## Finding the strain along [111] under uniaxial stress that gives GaAs (zinc blende) a chosen mean nearest-neighbour distance

For GaAs (zinc blende), what strain along [111] under uniaxial stress gives a mean nearest-neighbour distance of 2.476 Å within 0.003 Å? Calculations with revPBE, done in GPAW 26.7.0, will tell us. Only a fixed set of settings is available for the runs, namely -4.5, -3, -1.5 and 0 %.

At 0 %, the starting point, the calculation yields 2.515 Å. The result so far is too high. Since stretching a crystal usually moves its atoms apart, the next setting should lie on the side that corrects this, so we ran -3 %, which gave 2.474 Å. That is close enough to the target of 2.476 Å, and no further runs were needed. In total the search took two runs. Interpolated between the runs we have, a value of exactly 2.476 Å lies at about -2.85 %.